Using rev-vdW-DF2 in CP2K 2026.2, we search for the shear strain between [001] and [010] at which the mean nearest-neighbour distance of TaNbP2 (Pmm2) comes to 2.5013 Å, allowing a deviation of 0.0030 Å. Our calculations admit no settings other than 0, +1.8, +3.6 and +5.4 %.

At 0 %, the starting point, the calculation yields 2.5399 Å. An extreme setting starts the search, and its result exceeds the target. This leaves candidates on one side only. Among them, +3.6 % comes next and gives 2.5006 Å. With this value inside the tolerance, the search stops. It takes two runs in all.